Screening crystals that contain silver for a target Young's modulus

We search 9 crystals that contain silver for a Young's modulus of 16 GPa, within 3 GPa. One candidate is calculated at a time, with PBEsol in VASP.

Below is the volume per atom for each candidate. These values come from earlier calculations.

<table>
<tr><th>candidate</th><th>volume per atom (Å³)</th></tr>
<tr><td>KAg (P4/mmm)</td><td>31.7</td></tr>
<tr><td>LiAg3 (Cu3Au type)</td><td>15.9</td></tr>
<tr><td>Cs2AgBiI5Br (I4mm)</td><td>41.3</td></tr>
<tr><td>Cs2YAgI6 (Fm-3m)</td><td>41.8</td></tr>
<tr><td>LaAgPb2 (P4/nmm)</td><td>26.7</td></tr>
<tr><td>NaAgF2 (P4/mmm)</td><td>13.9</td></tr>
<tr><td>MgAlAg2 (Heusler)</td><td>16.6</td></tr>
<tr><td>AgW3 (Immm)</td><td>15.9</td></tr>
<tr><td>Al2CuAgS4 (I-4)</td><td>19.3</td></tr>
</table>

In earlier results for crystals that contain silver, the volume per atom and the Young's modulus mostly move in opposite directions. A larger volume per atom points to a lower Young's modulus. This guides the search.

The search begins with MgAlAg2, which gives 94 GPa. The result is above the target. Next is LaAgPb2, whose volume per atom is larger, at 26.7 Å³. It gives 68 GPa. Too high. We pick a candidate with a larger volume per atom, KAg (31.7 Å³). The result is 17 GPa. This is the crystal the search looked for.